# A search over crystals with the wurtzite structure for a set band gap

We have 9 crystals with the wurtzite structure. We look for one with a band gap of 1.43 eV, within 0.20 eV. Each candidate is calculated separately with B3PW91, using PySCF. The structures used here come from an earlier relaxation with PBE. For every candidate we already know the mean atomic mass. The table gives it.

```
candidate,mean atomic mass (u)
ZnS,48.7
InAs,94.9
AlN,20.5
GeSn,95.7
InP,72.9
InN,64.4
BN,12.4
GaN,41.9
SiGe,50.4
```

What do earlier results tell us? For crystals with the wurtzite structure, the band gap is mostly smaller when the mean atomic mass is higher. We pick candidates with this in mind. The search begins with GaN, which gives 3.15 eV. Too high. We move to a higher mean atomic mass and choose InN (64.4 u). This gives 0.80 eV. A linear estimate from the last two results gives a mean atomic mass of about 58.4 u. Among the crystals left, SiGe is nearest, at 50.4 u. There we get 1.42 eV. The search ends here, since this crystal is the one we looked for.